## Locating a target mean nearest-neighbour distance for AlInO3 (R3c) by varying the biaxial strain in the (0001) plane

At what biaxial strain in the (0001) plane does the mean nearest-neighbour distance of AlInO3 (R3c) come to 1.9619 Å, within a tolerance of 0.0010 Å? This is settled by calculations at the SevenNet-0 level in SevenNet 0.13.0. Calculations are, however, available only at 0, +0.75, +1.5 and +2.25 %, so the answer must be drawn from these settings alone.

At 0 %, the calculation yields 1.9478 Å.

+1.5 % is the setting taken next. The reasoning is straightforward: the value is at present too low, and stretching a crystal usually moves its atoms apart. At +1.5 % the calculation gives 1.9613 Å. As this is within the tolerance of the target, the search is complete, having required two runs in all.